Which of 12 crystals of space group R3m has a bulk modulus of 253 GPa, within 8 GPa? The bulk modulus is calculated with PET-OMAD-S in UPET, one candidate at a time. Table: volume per atom for each candidate, taken from earlier calculations.

\begin{tabular}{lr}
\hline
candidate & volume per atom (Å³) \\
\hline
Si3Ge11 & 22.1 \\
HfTi3WC5 & 10.4 \\
GaInN2 & 13.4 \\
Mg4SnTe4Se & 25.8 \\
Ta3GeSnC3 & 16.0 \\
VWCN & 9.5 \\
AlGa3Bi4 & 31.8 \\
AlGa2In2P5 & 22.3 \\
AlGa3P3N & 17.6 \\
ZnCd3TeSe3 & 28.0 \\
Lu2Pt2BiSb & 23.2 \\
In4AsP3 & 26.1 \\
\hline
\end{tabular}

For crystals of space group R3m, earlier results link volume per atom and bulk modulus: where the volume per atom is larger, the bulk modulus is mostly lower. This trend guides the choice.

1. Starting with VWCN, the bulk modulus comes out as 310 GPa.
2. This is too high, so the next candidate has a larger volume per atom: GaInN2, at 13.4 Å³. It gives 148 GPa.
3. A straight line through the last two results puts the target at a volume per atom of about 10.9 Å³. Of the remaining candidates, HfTi3WC5 comes nearest, at 10.4 Å³, and gives 258 GPa.

That meets the tolerance. The search ends here after three runs.